Using VASP with TM, the Fermi velocity is calculated for candidates from 9 crystals that contain antimony, one at a time, until one reaches 6.55 ×10⁵ m/s within 0.10 ×10⁵ m/s. Earlier calculations give the following values of volume per atom for the candidates.

```
candidate              volume per atom (Å³)
InSb (R-3m)                           27.11
InNiSb (half-Heusler)                 19.50
SnSb (rock salt)                      27.71
Al2SbAs (P4/mmm)                      20.39
MgAgSb (half-Heusler)                 22.46
MgAuSb (half-Heusler)                 22.18
AlSb (NiAs type)                      22.60
PtSb (NiAs type)                      20.38
LiMgSb (half-Heusler)                 20.53
```

In earlier work on crystals that contain antimony, those with a larger volume per atom were mostly found to have a higher Fermi velocity. Candidates are picked with this in mind. The search starts with MgAgSb, which gives 7.02 ×10⁵ m/s. Since the result is above the target, MgAuSb is chosen next for its smaller volume per atom of 22.18 Å³. Its result is 6.58 ×10⁵ m/s. This crystal is therefore the one being looked for.